Using VASP with HSE06, I determine at which share of Cd replaced by Zn the mean nearest-neighbour distance of CdO (P6_3/mmc) is 2.190 Å, to within 0.020 Å. My calculations are restricted to the settings 0, 16.7, 50, 83.3 and 100 %, so I cannot evaluate any value in between.

The first run, at 100 %, gives 1.984 Å.
The first run, at the extreme end of the available settings, gave a result that was too low, so only the settings on one side of it remain. I continue with 50 %, which gives 2.135 Å.
Drawing a straight line through the last two runs puts the target at roughly 32 %. I take 16.7 %, the nearest available, and get 2.141 Å.
The direction was right, but the step too short. At 0 %, further on, the result is 2.237 Å.
The search ends without a match. Neighbouring settings 0 % and 16.7 % bracket the target of 2.190 Å, yet both results stay outside the tolerance. I record 0 % as the closest, with 2.237 Å, and note that linear interpolation puts the target at about 8 %.

All runs described so far are summarized below in the order in which I carried them out.

<table>
<tr><th>share replaced (%)</th><th>mean nearest-neighbour distance (Å)</th></tr>
<tr><td>100</td><td>1.984</td></tr>
<tr><td>50</td><td>2.135</td></tr>
<tr><td>16.7</td><td>2.141</td></tr>
<tr><td>0</td><td>2.237</td></tr>
</table>